**Matching a given elastic constant C11 among crystals of space group P3m1 that contain carbon**

The elastic constant C11 of 13 crystals of space group P3m1 that contain carbon is calculated one candidate at a time, with PET-OMAD-S in UPET 0.3.1, until one comes within 10.00 GPa of 131.94 GPa.

The candidates and their formation energies, taken from earlier calculations, are as follows.

| candidate | formation energy (eV/atom) |
|---|---|
| Zr2HfCN2 | -1.6808 |
| ZrNb2CN2 | -1.2090 |
| Si2SnPbC2 | 0.4476 |
| ZrHfWC3 | -0.6723 |
| ZrNb3Al2C2 | -0.6130 |
| Hf3VC2N2 | -0.7992 |
| HfWCN | -0.7333 |
| SiSnC2 | 0.4075 |
| GePbC | 0.8778 |
| Nb2Si4Ge3C3 | 0.1786 |
| Hf2NbC2N | -1.1906 |
| Al2CuGeC | 0.2558 |
| HfV5CN5 | -1.1692 |

Earlier results for crystals of space group P3m1 that contain carbon show that a higher formation energy mostly goes with a lower elastic constant C11. This tendency guided the choice of candidates.

For the first candidate, Zr2HfCN2, the elastic constant C11 comes out as 422.49 GPa.

This result is too high, so a crystal with a higher formation energy is taken next: Nb2Si4Ge3C3, with 0.1786 eV/atom. It gives 173.64 GPa.

A straight line through the last two results puts the target at a formation energy of about 0.4902 eV/atom. Of the remaining candidates, Si2SnPbC2 comes nearest, with 0.4476 eV/atom, and gives 179.44 GPa.

Si2SnPbC2 does not follow the rule of thumb, as its result lies further from the target. Factors other than the formation energy thus contribute. The search proceeds. Since the result is too high, GePbC is chosen next for its higher formation energy of 0.8778 eV/atom. Its calculated value is 136.08 GPa.

Its value lies within the tolerance, and it is thus the crystal sought.